The target is a band gap of 2.799 eV within 0.040 eV. Candidates are 9 crystals that contain aluminium, calculated successively with PBE0 in VASP. The underlying crystal structures were obtained by relaxation with PBEsol.

Each candidate's mean atomic mass is available beforehand:

| candidate | structure | mean atomic mass (u) |
|---|---|---|
| Al2CS | P3m1 | 24.51 |
| Y2AlInN4 | P3m1 | 46.96 |
| YSc2AlO6 | P-6m2 | 30.18 |
| AlInCu2O4 | P-3m1 | 41.61 |
| Al5InAs6 | P3m1 | 58.27 |
| YScAl2N4 | P1 | 30.48 |
| Al3Ga2In2P7 | I-4m2 | 47.63 |
| AlGaS3 | Cm | 38.58 |
| AlInAg2Se4 | Aem2 | 84.18 |

Among crystals that contain aluminium, a higher mean atomic mass has mostly gone with a smaller band gap in earlier results, and this guides the search. YSc2AlO6 is tried first, with a band gap of 5.888 eV. The result exceeds the target. Next is AlInAg2Se4, with a higher mean atomic mass of 84.18 u, which yields 1.335 eV. To raise the result, the next candidate has a lower mean atomic mass: Al5InAs6 at 58.27 u, yielding 2.325 eV. The linear estimate is a mean atomic mass of about 45.86 u. Y2AlInN4, whose mean atomic mass is 46.96 u, comes nearest and gives 2.805 eV. The search stops here: this is the crystal sought.